Search over the biaxial strain in the (10-10) plane for HfSiGe4N8 (R3m), target strain normal to the plane -0.587 %, tolerance 0.100 %. Method PBEsol, program Quantum ESPRESSO. The calculations can be done at -1.6, -0.8, +0.8 and +1.6 % and at no other settings.

Starting at +1.6 %, the result is -1.103 %. The value is too low. A crystal that is stretched in a plane usually gets thinner across it, so the search moves to +0.8 %, which gives -0.563 %. That meets the target -0.587 % within tolerance. Search stopped after two runs.